**Screening crystals of space group Pm by density**

The task was to find, among 11 crystals of space group Pm, one whose density was 6.019 g/cm³ within 0.100 g/cm³. Candidates were calculated one at a time with r2SCAN in VASP 6.6.1.

The known mean atomic mass of all candidates is given below.

```
candidate	mean atomic mass (u)
NiAg2Sn	98.29
Ga3In2B3N8	36.46
TiNi3Si3Ge	47.60
HfTi2SiO8	35.86
Sn6Pb2Te2Se5S	113.05
LaIn4Bi3O12	70.86
Ga4SbAs3	78.18
Nb5Pt3Si8	79.65
Si2Ge3Sn2C	65.44
TaNb2SbO10	46.32
Hf3NiSi4	88.31
```

Earlier results for crystals of space group Pm showed that those with a higher mean atomic mass mostly had a higher density, and this guided the choice. For the first candidate, HfTi2SiO8, the density came out as 5.801 g/cm³. This was too low, so the next candidate had a higher mean atomic mass: Ga3In2B3N8, at 36.46 u. It gave 5.965 g/cm³. The target of 6.019 g/cm³ was met by Ga3In2B3N8, which gave 5.965 g/cm³.